This part of the data set asks at which biaxial strain in the (001) plane the mean nearest-neighbour distance of Al3Ga2Sb5 (Cm) reaches 2.649 Å, within 0.003 Å. The answer comes from calculations with PBE in VASP 6.6.1. The data set contains runs for -4.5, -3, -1.5 and 0 %, and for no other settings.

Starting at 0 %, the calculation gives 2.694 Å. Because stretching a crystal usually moves its atoms apart, a value that is too high tells us which side to search next. The next setting is -1.5 %, with a result of 2.671 Å.

Following a straight line through the two most recent runs, the target would be met at roughly -2.9 %. At -3 %, the nearest setting, the result is 2.649 Å. The result is within the tolerance, so the search stops here.